Search for a target longitudinal speed of sound among crystals of two elements

Calculations with PBEsol in Quantum ESPRESSO 7.5, carried out for one candidate at a time, are used to find which of 11 crystals of two elements has a longitudinal speed of sound of 6.213 km/s within 0.200 km/s.

The table below lists the candidates together with their known mean atomic mass.

```
candidate     structure  mean atomic mass (u)
BeH2             rutile                   3.7
CaS           rock salt                  36.1
ZnO         zinc blende                  40.7
BaSe3            P4/mbm                  93.6
MnFe3              Pmm2                  55.6
FeNi             P4/mmm                  57.3
Na2O       antifluorite                  20.7
AlP         zinc blende                  29.0
SrLi          CsCl type                  47.3
Pd3Pb        Cu3Au type                 131.6
WMo                Cmmm                 139.9
```

For crystals of two elements, previous results show a lower longitudinal speed of sound in most cases where the mean atomic mass is higher. This relation directs the search.

The initial calculation, for Pd3Pb, yields 4.215 km/s. The value lies below the target. The search therefore moves to BaSe3, with a lower mean atomic mass of 93.6 u, and obtains 3.829 km/s. Contrary to the guide, the result for BaSe3 lies further from the target. The mean atomic mass alone does not decide the outcome, so the search proceeds. A result below the target calls for a crystal with a lower mean atomic mass. The next candidate, FeNi (57.3 u), gives 6.276 km/s. With its result inside the tolerance, this crystal is the one sought, and no further candidates are examined.